Using biaxial strain in the (001) plane to adjust the density of Ba3GeO5 (I4/mcm)

The goal is a density of 5.871 g/cm³ for Ba3GeO5 (I4/mcm), with a tolerance of 0.005 g/cm³. We vary the biaxial strain in the (001) plane and calculate each case with rigid-ion Morse in LAMMPS. The choice is restricted. Runs are possible at 0, +0.5, +1 and +1.5 %, and not at values in between.

A first calculation at +1.5 % gives 5.806 g/cm³. Here the result is too low. Since stretching a crystal usually lowers its density, we can tell where to look rather than guess. The next run uses +1 %, and it yields 5.839 g/cm³. The last two runs define a straight line. It meets the target at about +0.52 %, so we take the nearest setting, +0.5 %. The result is 5.872 g/cm³. That is close enough to 5.871 g/cm³, and we can stop here.